For CrO3 (Ama2), I want the strain along [001] under uniaxial stress that puts the uniaxial stress at 0.24 GPa, within 0.02 GPa. The runs use PET-OMAD-S+D3(BJ) in UPET. I could only run the calculations at -1.5, -0.75, +0.75 and +1.5 %.

The first run, at -1.5 %, gives -0.24 GPa.

So far the result is too low, and more stretching needs more tensile stress. I therefore tried +0.75 % next and got 0.14 GPa.

Drawing a straight line through the last two results, I expect the target at about +1.34 %. At +1.5 %, the nearest setting, I get 0.25 GPa.

This result is within the tolerance, which ends the search after three runs.

The table below lists all runs described above, in the order I made them.

| strain (%) | uniaxial stress (GPa) |
|---|---|
| -1.5 | -0.24 |
| 0.75 | 0.14 |
| 1.5 | 0.25 |